# Matching a wanted effective electron mass within crystals that contain mercury

One candidate at a time, LDA calculations in GPAW give the effective electron mass of 10 crystals that contain mercury, until one reaches 1.30 mₑ within 0.01 mₑ. Known from earlier work, the band gap of each candidate is shown below.

```
candidate   structure  band gap (eV)
V2CdHgO7           C2            2.0
MgHgS2           P3m1            0.8
MgHgS2          P-4m2            1.1
Zn5HgTe6         P3m1            0.5
ZnHgF4           Cmmm            1.2
Ga2HgSe4          I-4            0.9
ZnHgS2         P6_3mc            0.4
Ga2HgTe4          I-4            0.7
Ga2HgS4           I-4            1.6
Cs2CdHgCl6      Fm-3m            0.4
```

For crystals that contain mercury, previous calculations show a trend: the band gap and the effective electron mass mostly rise together. A larger band gap therefore suggests a larger effective electron mass. For ZnHgF4, calculated first, the result is 0.38 mₑ. Too low. The next candidate should have a larger band gap, so we take V2CdHgO7 (2.0 eV). Its result is 1.30 mₑ. Its value matches the target of 1.30 mₑ within the tolerance, so this is the crystal the search looked for.